**Searching among crystals of space group Pm for a chosen mean nearest-neighbour distance**

To find which of 11 crystals of space group Pm reaches a mean nearest-neighbour distance of 2.5177 Å within 0.0200 Å, candidates are calculated in turn with PBE in CP2K 2026.2.

The table below gives the known mean atomic mass of every candidate.

| candidate | mean atomic mass (u) |
|---|---|
| Ni3PdSi2Ge2 | 60.49 |
| Zr3PtSi4 | 72.64 |
| HfCoRh2Ir3As4 | 119.96 |
| Al5Ni2Cu | 39.48 |
| AlGaPN | 35.42 |
| Si6GeC | 31.64 |
| ZrPt3Si3Ge | 104.17 |
| Co2Pd2Si3Ge | 60.95 |
| GeSnTe2 | 111.63 |
| Si5Sn3 | 62.07 |
| ZrPt3Si2Ge2 | 109.74 |

The search is guided by a trend seen in earlier results for crystals of space group Pm, where a higher mean atomic mass mostly comes with a larger mean nearest-neighbour distance.

The search starts with AlGaPN. Its calculated mean nearest-neighbour distance is 2.0646 Å.

To raise the value toward the target, we move to a higher mean atomic mass with ZrPt3Si2Ge2, whose mean atomic mass is 109.74 u. Its result is 2.5064 Å.

This crystal meets the requirement, and the search is complete after two runs.